The biaxial strain in the (100) plane is varied until the minimum direct gap of Sc3AlInN5 (Cm) lies within 0.01 eV of 1.33 eV. The minimum direct gap is obtained with PBE in VASP. Only the settings 0, +1.2, +2.4 and +3.6 % are available for calculation.

Run 1 is at 0 % and gives 1.48 eV.

A value that is too high at the end of the range leaves only one direction open. This was the case for the first run. The next run used +2.4 %. The calculation gave 1.33 eV.

The target is met within the tolerance. The search ends with this run.